We have 13 point defects in crystals that contain arsenic and want the one whose change in volume per atom is -3.34 %, give or take 0.20 %. Using PBE in VASP, we compute the change in volume per atom candidate by candidate. From earlier calculations we already know the distance to the site's neighbours of each candidate:

```
candidate    crystal structure                      defect  mean distance to neighbours (Å)
Al2Ga2BiAs3                 Pm                      25% Cd                            2.665
GaIn4Sb3As2                R3m  Hg-doped, cell of 30 atoms                            2.748
In2AsP                     R3m  Ge-doped, cell of 28 atoms                            2.491
Al2SbAs                  P-4m2  Te-doped, cell of 32 atoms                            2.781
Ga2In2SbAs3                R3m                      25% Sn                            2.767
Ga3InSb2As2                R3m                     12.5% N                            2.202
AlGa5Sb5As                  Cm                    6.67% Sn                            2.815
Al2Ga2AsP3                Amm2                      25% Cd                            2.521
AlBAs2                     R3m  Si-doped, cell of 28 atoms                            2.480
Ga2InAs3                  P3m1  Si-doped, cell of 24 atoms                            2.463
Al3Ga3SbAs5               P3m1  Si-doped, cell of 36 atoms                            2.426
Al3InAs4                 P-43m   S-doped, cell of 32 atoms                            2.533
Ga2AsP                      Cm                     12.5% S                            2.495
```

Among point defects in crystals that contain arsenic, a larger distance to the site's neighbours mostly goes with a larger change in volume per atom, according to earlier results. That helps us pick the next candidate.

First up is Si-doped Ga2InAs3, with a change in volume per atom of 0.33 %. Too high, so we move to a smaller distance to the site's neighbours and try Ga3InSb2As2 with 12.5% N (2.202 Å), which gives -3.26 %. That matches -3.34 % within the tolerance, so this crystal is our answer.